# Finding a target elastic constant C13 among crystals of space group I-4m2

The aim is to find, among 12 crystals of space group I-4m2, one with an elastic constant C13 of 142 GPa, within 4 GPa. Candidates are calculated one by one with SevenNet-l3i5 in SevenNet 0.13.0. From earlier calculations, the mean nearest-neighbour distance values are as follows.

| candidate | mean nearest-neighbour distance (Å) |
|---|---|
| Hg5Te4Se | 2.8396 |
| NdFeCoGe2 | 2.5125 |
| LaTaSi2O8 | 1.7522 |
| CdHg2Te2Se | 2.8092 |
| AlGa2N3 | 1.9359 |
| FeCoB2 | 1.9629 |
| ScTaO4 | 2.0081 |
| TiVO4 | 1.9395 |
| CdHg4Te5 | 2.8798 |
| TiIrO4 | 1.9753 |
| HfTiNiSi2 | 2.4919 |
| LaSiGe | 2.7039 |

The choice follows a trend seen in earlier results for crystals of space group I-4m2: where the mean nearest-neighbour distance is larger, the elastic constant C13 is mostly lower. First calculated: NdFeCoGe2, at 95 GPa. This is too low, so the next candidate has a smaller mean nearest-neighbour distance: ScTaO4, with 2.0081 Å. It gives 124 GPa. The result falls short of the target. Next is a crystal with a smaller mean nearest-neighbour distance, AlGa2N3 (1.9359 Å), which gives 143 GPa. This crystal meets the criterion, so no further candidates are checked.